The question is at which share of Si replaced by Ge the mean nearest-neighbour distance of Pd3PtSi4 (Cmc2_1) reaches 2.433 Å, within 0.003 Å. I answered it with calculations using r2SCAN in VASP. The available runs are at 0, 25, 50, 87.5 and 100 %, and computing at any other setting was not possible.

I began at 100 % and got 2.491 Å. With the first run at the end of the range already too high, the search could only move one way. Running 87.5 % gave 2.478 Å. Drawing a straight line through the last two points puts the target near 44 %. At 50 %, the closest setting available, the result is 2.459 Å.

Continuing in the same direction to 25 % gives 2.441 Å. That moved the right way but not far enough, so the next run is at 0 %, further on. It gives 2.434 Å. That matches 2.433 Å within tolerance, so the search is done.